BaSn2PbO6 (Pmm2): biaxial strain in the (010) plane required for a given minimum direct gap

At which biaxial strain in the (010) plane does the minimum direct gap of BaSn2PbO6 (Pmm2) come to 2.04 eV, within 0.03 eV? This is determined by calculations with PBEsol in CP2K 2026.2. Structures used here come from an earlier relaxation with r2SCAN. Calculations are restricted to the settings -4.5, -3, -1.5 and 0 %.

The initial calculation is made at 0 % and returns 1.46 eV. Setting -1.5 % was chosen next. The first run, at the end of the available range, had given a value below the target, which leaves only settings on one side. The run with -1.5 % gives 1.67 eV. A straight line through the two latest points meets the target near -4.1 %, so -4.5 % is chosen. Result: 2.06 eV. This is within tolerance of the target, and the search ends.